### Pressure as a control on the mean nearest-neighbour distance of Mg3ZnO4 (P4/mmm)

Using LDA in SIESTA 5.4.2, we look for the pressure that brings the mean nearest-neighbour distance of Mg3ZnO4 (P4/mmm) to 2.02 Å, allowing a tolerance of 0.01 Å. It should be kept in mind that the calculations were restricted to 0, 5, 10 and 20 GPa.

The first run, at 0 GPa, gives 2.09 Å. The current value is too high, and the physics offers a clear guide here: pressure usually brings the atoms closer together. Following this, the search turns to 5 GPa, where the value is 2.07 Å. A straight line through the last two runs reaches the target at about 17.5 GPa. The nearest available setting is 20 GPa, which gives 2.02 Å. With the result now inside the tolerance, the search ends. It required three runs in all.